### Locating a crystal of specified substitution energy among vanadium-doped crystals that contain germanium

The 13 vanadium-doped crystals that contain germanium considered here are calculated one at a time with r2SCAN in the unnamed code, until one gives a substitution energy of −0.65 eV within 0.10 eV. Values of the distance to the site's neighbours from earlier calculations are given for each candidate in the table below.

| candidate | crystal structure | defect | mean distance to neighbours (Å) |
|---|---|---|---|
| ZnAg2GeTe4 | I-4 | V-doped, cell of 32 atoms | 2.593 |
| CaTiGeO5 | C2/c | V-doped, cell of 32 atoms | 1.948 |
| Ta2NbGe6 | C222 | V-doped, cell of 36 atoms | 2.749 |
| Ge2SnO6 | C2/c | V-doped, cell of 36 atoms | 1.960 |
| W2MoSi4Ge2 | Fmm2 | V-doped, cell of 27 atoms | 2.611 |
| GeO2 | P3_121 | V-doped, cell of 27 atoms | 1.782 |
| GeSnO4 | Cmmm | V-doped, cell of 24 atoms | 1.946 |
| ZnGeN2 | Pna2_1 | V-doped, cell of 32 atoms | 1.882 |
| W2Si3Ge | Cmmm | V-doped, cell of 24 atoms | 2.575 |
| W3Si5Ge | Fmm2 | V-doped, cell of 27 atoms | 2.594 |
| GeSn3O8 | C2/m | V-doped, cell of 48 atoms | 1.950 |
| Ge3N4 | P31c | V-doped, cell of 28 atoms | 1.858 |
| CdGeP2 | I-42d | V-doped, cell of 32 atoms | 2.306 |

In earlier results for vanadium-doped crystals that contain germanium, those with a larger distance to the site's neighbours have mostly shown a higher substitution energy. The search makes use of this.

1. The first candidate is V-doped GeSn3O8, with a substitution energy of −2.13 eV.
2. The result falls short of the target. The next candidate is therefore V-doped CdGeP2, whose distance to the site's neighbours is larger at 2.306 Å, and it yields −0.10 eV.
3. The result exceeds the target. The next candidate is therefore V-doped Ge2SnO6, whose distance to the site's neighbours is smaller at 1.960 Å, and it yields −2.08 eV.

The search ended without a match. On the results so far and the rule that guided the search, the wanted crystal should have a distance to the site's neighbours between 1.960 Å and 2.306 Å, but none of the untried candidates falls within that range. The closest result was that of V-doped CdGeP2, at −0.10 eV.